Finding a crystal with a wanted maximum zone-centre phonon frequency without LO shift among crystals of space group P-43m that contain selenium

There are 9 crystals of space group P-43m that contain selenium to choose from, and the one wanted has a maximum zone-centre phonon frequency without LO shift of 277.07 cm⁻¹, to within 4.00 cm⁻¹. Its maximum zone-centre phonon frequency without LO shift is found by calculations with PBEsol in GPAW 26.7.0, done for one candidate after another. The table below lists the volume per atom of each candidate, taken from earlier calculations.

```
candidate,volume per atom (Å³)
NbCu3Se4,21.96
Hg4TeSe3,30.40
Mg3Ag2Se4,24.82
RbK3Na4Se4,32.32
Hg4Se3S,28.17
Zn4Se3S,21.54
TaCu3Se4,22.05
ZnCd3Se4,26.48
Cd4Se3S,27.11
```

For crystals of space group P-43m that contain selenium, previous calculations suggest that a larger volume per atom usually goes together with a smaller value of the maximum zone-centre phonon frequency without LO shift. The search made use of this trend. ZnCd3Se4 is calculated first, with a result of 197.80 cm⁻¹. The result lies below the target, so Zn4Se3S is tried next, as its volume per atom is smaller (21.54 Å³). It gives 289.16 cm⁻¹. A linear estimate points to a volume per atom of about 22.19 Å³. Among the remaining crystals, TaCu3Se4 is closest (22.05 Å³). For it, 279.10 cm⁻¹ is found. This is within the tolerance of the target, so this crystal is the one that was looked for.